The aim is to find the strain along [001] under uniaxial stress at which MnCrO4 (Cmmm) has a volume per atom of 9.576 Å³ (within 0.004 Å³), using PBE calculations carried out with VASP 6.6.1. At 0, +0.8, +1.6 and +2.4 %, and at no other setting, runs could be performed.

The search begins at 0 %, where the result is 9.522 Å³. Given that stretching a crystal usually gives it more volume, and that the value so far is too low, the next setting is +0.8 %. It gives 9.550 Å³. The linear estimate based on the last two runs is about +1.54 %. Running at the nearest available setting, +1.6 %, yields 9.579 Å³. This lies within the tolerance, so the search ends here.

In the table that follows, each run mentioned above appears in the order in which it was performed.

\begin{tabular}{lr}
\hline
strain (\%) & volume per atom (Å³) \\
\hline
0 & 9.522 \\
0.8 & 9.550 \\
1.6 & 9.579 \\
\hline
\end{tabular}